At what biaxial strain in the (001) plane does the density of ZrSiO4 (I4_1/amd) reach 4.69 g/cm³, within 0.01 g/cm³? Calculations with rigid-ion Morse in LAMMPS were used to find out. Bear in mind that we can only look at -1.5, -0.75, 0, +0.75 and +1.5 %, since those are the settings for which runs can be done here.

A first calculation at +1.5 % yields 4.55 g/cm³.

The value so far is too low. Since stretching a crystal usually lowers its density, the next setting to try is 0 %, which gives 4.65 g/cm³.

A straight line through the last two runs reaches the target at about −0.60 %. The nearest available setting is −0.75 %, which gives 4.70 g/cm³.

The search is finished: the result lies within the tolerance, reached in three runs.

The runs described in this entry are summarised below, in the order in which they were run.

| strain (%) | density (g/cm³) |
|---|---|
| 1.5 | 4.55 |
| 0 | 4.65 |
| −0.75 | 4.70 |